## Adjustment of share of Al replaced by Cd to reach a set density for Mg3Al4 (C2/m)

The question was at which share of Al replaced by Cd the density of Mg3Al4 (C2/m) would be 3.411 g/cm³, with a tolerance of 0.200 g/cm³. It was answered by runs with LDA in the unnamed plane-wave code. Only the settings 0, 25, 50, 75 and 100 % were open to calculation.

At 0 %, the starting point, the result was 2.369 g/cm³. At the outermost setting, the first run had returned a value below the target. The search continued on the one remaining side with 50 %, which gave 4.338 g/cm³.

A linear estimate from the last two runs gave about 26 %, and the calculation was therefore made at 25 %, the nearest setting, yielding 3.378 g/cm³. With 3.378 g/cm³ at 25 %, the target of 3.411 g/cm³ was met after three runs.